The search determines the strain along [0001] under uniaxial stress at which the transverse strain of Sc2PbB2O7 (R32) reaches -0.33 % to within 0.07 %, using r2SCAN calculations in VASP. Results are available solely for -2, -1, +1 and +2 %.

A first calculation at -1 % yields 0.35 %. The result is too high, and because a crystal that is stretched in one direction usually shrinks across it, the correction points toward +1 %. The run there gives -0.35 %. The target of -0.33 % is thus met within the tolerance. Interpolation between the runs places the exact value of -0.33 % at about +0.94 %.